# Which of the crystals of space group P6_3/mmc has the refractive index I am after

I am searching 13 crystals of space group P6_3/mmc for a refractive index of 2.18, within 0.02, calculating one candidate at a time with PBE in the unnamed plane-wave code. The band gap for every candidate is known from previous runs. Here they are:

```
candidate  band gap (eV)
YAlO3                3.6
AlCuO2               1.8
CuScO2               2.4
AgBiO2               0.8
YAgO2                2.5
GaCuO2               0.8
GaAgO2               0.6
ScAgO2               2.2
AlN                  3.3
CaClF                5.5
LaAgO2               2.9
LiGaO2               2.7
YCuO2                2.7
```

From what I have seen before for crystals of space group P6_3/mmc, the refractive index tends to fall as the band gap rises. I pick candidates on that basis.

The first candidate is GaCuO2, and its refractive index comes out as 2.43. That is too high, so next is a crystal with a larger band gap: ScAgO2, at 2.2 eV. It gives 2.43. To bring the value down I chose YAlO3, whose band gap of 3.6 eV is larger. Its result is 1.95. A straight line through the last two results puts the target at a band gap of about 2.9 eV. Among those left, LaAgO2 comes nearest (2.9 eV), and it gives 2.18. That matches 2.18 within tolerance, so I have my crystal.